### Finding the biaxial strain in the (001) plane that gives CoNiSiGe (P2_1) the wanted strain normal to the plane

At what biaxial strain in the (001) plane does the strain normal to the plane of CoNiSiGe (P2_1) come to -1.21 %, within 0.20 %? This is settled by calculations with UPET using PET-MAD-S 1.6. Because runs can be performed only at -2, -1, +1 and +2 %, the discussion that follows is confined to these settings.

A calculation at -2 % provides the starting value of 2.76 %. The result so far was too high, and since a crystal that is stretched in a plane usually gets thinner across it, the next run used -1 %, which gave 1.25 %. Drawing a straight line through the last two points suggests roughly +0.6 %, so the run is made at the nearest setting, +1 %, which yields -1.09 %. As this result falls within the tolerance around the target of -1.21 %, the search stopped at this point.